### Finding a target longitudinal speed of sound among crystals that contain molybdenum

Among 9 crystals that contain molybdenum, I searched for one with a longitudinal speed of sound within 0.05 km/s of 5.40 km/s, calculating the candidates one at a time with SevenNet-l3i5 in SevenNet.

The table below gives the known mean atomic mass of every candidate.

```
candidate      structure  mean atomic mass (u)
CrMoC2              R-3m                 42.99
HfTiMo2Si8            Pm                 53.58
Cr2Mo2C3            C2/m                 47.42
HfV2MoN4            P2/m                 54.04
NbIr2MoSi2        Pmc2_1                104.91
CoNiIrMo            Pmmm                101.45
WMoSi2Ge2             Cm                 80.20
VMoC                 R3m                 52.97
HfNbCo4Mo2Si4         Pm                 67.61
```

For crystals that contain molybdenum, earlier results indicate that a higher mean atomic mass mostly goes with a smaller value of longitudinal speed of sound, and I chose the candidates with this in mind. My first calculation was for Cr2Mo2C3. The result is 5.54 km/s. The result lies above the target, so the next candidate was HfTiMo2Si8, with a higher mean atomic mass of 53.58 u. Its result is 6.35 km/s. Here the result for HfTiMo2Si8 went against the rule of thumb, away from the target. Since the mean atomic mass does not settle it, the search continues. Since the result is too high, the next candidate has a higher mean atomic mass. I chose WMoSi2Ge2 (80.20 u), which gives 5.87 km/s. Since the result is too high, the next candidate has a higher mean atomic mass. I chose CoNiIrMo (101.45 u), which gives 5.43 km/s. This is the crystal sought, with a value that matches 5.40 km/s within the tolerance.